**Searching over the pressure for a wanted lattice parameter c of CuBiSeO (P4/nmm)**

The lattice parameter c of CuBiSeO (P4/nmm) depends on the pressure. We look for the pressure that gives 8.6531 Å, within 0.0400 Å. For this we run PBE calculations in VASP 6.6.1. The calculations can be done only at 0, 4, 8 and 16 GPa.

We begin with 0 GPa. This gives 9.0976 Å. The result so far is too high. We know that pressure usually shortens the lattice parameters. So the next run uses 8 GPa. It gives 8.6631 Å. The value lies within the tolerance. We stop after two runs.